The task is to find a crystal with a change in volume per atom of 2.4 %, within 0.2 %. There are 12 sulfur-doped crystals to choose from. We calculate them one by one with LDA in VASP. The table shows the distance to the site's neighbours for each candidate. These values come from earlier calculations.

\begin{tabular}{lrrr}
\hline
candidate & crystal structure & defect & mean distance to neighbours (Å) \\
\hline
Ga3Sb2As & P3m1 & S-doped, +3\% biaxial strain in the (0001) plane, cell of 24 atoms & 2.5095 \\
Sc2ZrAs2Se2 & Pmmm & S-doped, cell of 28 atoms & 2.5764 \\
Mg2SiSnN4 & I-4 & S-doped, cell of 32 atoms & 2.1814 \\
NbW2C2N & P3m1 & S-doped, cell of 24 atoms & 2.3138 \\
PdTeSe & P3m1 & S-doped, cell of 27 atoms & 2.4622 \\
ZrHfCN & P3m1 & S-doped, cell of 36 atoms & 2.4331 \\
GaAl3N4 & P3m1 & S-doped, cell of 32 atoms & 2.2454 \\
TaNbP2 & Imm2 & S-doped, +0.5\% biaxial strain in the (010) plane, cell of 36 atoms & 2.5058 \\
TaNbC2 & P-6m2 & S-doped, cell of 32 atoms & 2.3196 \\
AlSb & wurtzite & S-doped, +2.25\% biaxial strain in the (0001) plane, cell of 36 atoms & 2.5199 \\
GaInSb2 & R3m & S-doped, cell of 28 atoms & 2.5664 \\
AlN & wurtzite & S-doped, cell of 36 atoms & 2.2435 \\
\hline
\end{tabular}

The distance to the site's neighbours helps us here. In earlier results for sulfur-doped crystals, crystals with a larger distance to the site's neighbours mostly had a smaller change in volume per atom.

We start with S-doped NbW2C2N. The result is 3.4 %.

This is too high. So we pick a crystal with a larger distance to the site's neighbours: S-doped TaNbC2, with 2.3196 Å. It gives 2.5 %.

So this is the crystal we were looking for.